At what biaxial strain in the (111) plane does the mean nearest-neighbour distance of BeSe (zinc blende) come to 2.2068 Å, within 0.0020 Å? To find out, calculations were run with PBEsol in VASP. Calculations are available only at the settings -3, -2, -1 and 0 %.

The first run, at 0 %, gives 2.2233 Å. At this stage the value was too high. It is known that stretching a crystal usually moves its atoms apart. The search therefore turned to -2 %, and the result was 2.1934 Å. A linear estimate from the last two results places the target near -1.1 %. The closest setting that can be used is -1 %, and it yields 2.2081 Å. That result is within the tolerance, and the search is complete after three runs.